The aim is to find the shear strain between [1-100] and [11-20] at which the mean nearest-neighbour distance of NbMoAs2 (P-6m2) reaches 2.5799 Å, within 0.0007 Å. Calculations with PBEsol in GPAW 26.7.0 are used. The available settings are limited to 0, +1.2, +2.4 and +3.6 %.

Starting at +1.2 %, the result is 2.5892 Å. Since the value is too high and one point gives no direction, +2.4 % is tried next, giving 2.5844 Å. Fitting a straight line to the last two runs puts the target near +3.5 %. At +3.6 %, the nearest available setting, the result is 2.5795 Å. This satisfies the target within tolerance, and the search ends.

The runs described above are collected below in the order performed.

```
strain (%)  mean nearest-neighbour distance (Å)
1.2                                      2.5892
2.4                                      2.5844
3.6                                      2.5795
```